Goal: find the share of Zn replaced by Mg that brings the mean nearest-neighbour distance of Zn2CdHgSe4 (Pmm2) to 2.5860 Å within 0.0040 Å, using PBE calculations in the unnamed plane-wave code. For this check, calculations are possible at 0, 25, 50, 75 and 100 % only, and I cannot add intermediate settings.

Starting point: 25 %, with a result of 2.5476 Å. That is too low, and one run does not tell me which direction to go, so I tried 0 % next. It gives 2.5465 Å. That step went the wrong way, so I switched to 75 % on the other side. It gives 2.5852 Å. This value is acceptable, and I stopped the search.